For YSc2Al3O9 (Cmmm), the aim is a minimum direct gap of 4.28 eV, within 0.01 eV, and the quantity to be varied is the pressure. The calculations were carried out at the GLLB-SC level in GPAW. The crystal structures had previously been relaxed with PBE. Calculations are, however, available only at 0, 2, 4 and 6 GPa, so the answer must be drawn from these settings alone.

Starting at 0 GPa, one obtains 4.18 eV.

2 GPa is taken next, because the first run, made at the outermost setting, returned a value that was too low and so left only one direction open. The value at 2 GPa is 4.23 eV.

On a linear estimate, the target should be met at approximately 4.0 GPa. The closest setting on offer is 4 GPa, and there the result is 4.28 eV.

With the target met to within the tolerance, nothing further is required.